Which of these 10 crystals that contain potassium has a band gap of 2.186 eV, give or take 0.100 eV? We work through them one by one with WC runs in FLEUR. The structures used here were relaxed with PBE first. The mean atomic mass of each candidate is already known:

| candidate | mean atomic mass (u) |
|---|---|
| K2AgSb (Cmcm) | 76.96 |
| K5ICl4 (P4/mmm) | 46.42 |
| Rb2KCrF6 (Fm-3m) | 37.60 |
| KNaZn2F6 (Fm-3m) | 30.68 |
| K8SeS3 (Pm-3m) | 40.66 |
| K4Pb2P2BrCl (Immm) | 74.81 |
| K2BrCl (P4/mmm) | 48.39 |
| K2LiSb (Cmcm) | 51.72 |
| KF (rock salt) | 29.05 |
| CsKGaAgF6 (F-43m) | 46.36 |

Among crystals that contain potassium, a higher mean atomic mass mostly goes with a smaller band gap in earlier results. We use that to guide the choice.

First candidate: Rb2KCrF6, with a band gap of 2.383 eV. Too high, so we chose K8SeS3, with a higher mean atomic mass of 40.66 u. It gives 2.203 eV. That matches 2.186 eV within the tolerance, so this is our crystal.